This section determines the pressure at which MgZn2CdO4 (P3m1) attains a band gap of 2.084 eV, with a tolerance of 0.004 eV. All runs use HSE06@PBE in GPAW. A separate relaxation with LDA supplied the crystal structures. The available runs are limited to 0, 4, 8 and 16 GPa.

The search starts at 0 GPa, where the value is 2.040 eV. With the first run at the edge of the range and its value too low, one side of the range is closed. The next run is at 8 GPa. Its value is 2.083 eV. This value is close enough to the target of 2.084 eV. No further run is needed.